**Locating a crystal of required longitudinal speed of sound among crystals that contain silver**

A crystal is sought among 13 crystals that contain silver whose longitudinal speed of sound lies within 0.06 km/s of 3.86 km/s. The candidates are calculated in turn with PBEsol, run in VASP 6.6.1.

Earlier calculations have already determined the volume per atom of each candidate. These values are listed here.

| candidate | volume per atom (Å³) |
|---|---|
| CuAgSn2 (P-3m1) | 20.3 |
| HfTiAg (I4mm) | 18.2 |
| In3Ni2Ag (Cmmm) | 18.4 |
| AlCd2AgTe4 (I-42m) | 32.0 |
| HfBeAg2S4 (I-42m) | 20.4 |
| AlAgTeSe (I2_12_12_1) | 26.9 |
| Ag2AsPN4 (I-4) | 11.8 |
| LiAgSnN2 (P-4m2) | 13.8 |
| KAgF4 (I4/mcm) | 16.6 |
| TaAg2Pt2 (Cm) | 15.8 |
| In2Ag2TeSe3 (C2) | 28.7 |
| ZnAg (WC type) | 15.4 |
| ZrTiAg (P4/nmm) | 18.5 |

For crystals that contain silver, earlier results suggest that a larger volume per atom usually comes with a lower longitudinal speed of sound, so the choice follows that trend.

We start with HfBeAg2S4, which gives 4.05 km/s. A candidate with a larger volume per atom should bring the value down. The next one is AlAgTeSe, whose volume per atom is 26.9 Å³, and it gives 3.82 km/s. The search ends here after two runs: this crystal meets the target.